# Adjustment of pressure for a prescribed mean nearest-neighbour distance of MoP (WC type)

For MoP (WC type), the pressure is to be found at which the mean nearest-neighbour distance equals 2.4086 Å to within 0.0010 Å. The question is answered by calculations with PBEsol, using VASP. No settings other than 0, 2.5, 5 and 10 GPa were considered in the calculations.

A first run is made at 0 GPa. It gives 2.4390 Å. The next run used 5 GPa, which gave 2.4234 Å. This setting was chosen on the side indicated by physics, since pressure usually brings the atoms closer together and the preceding value was too high. The target is estimated at about 9.7 GPa by a straight line through the two latest runs. The nearest setting that can be used is 10 GPa, and it gives 2.4091 Å. This value lies within the tolerance, so the search was concluded after three runs.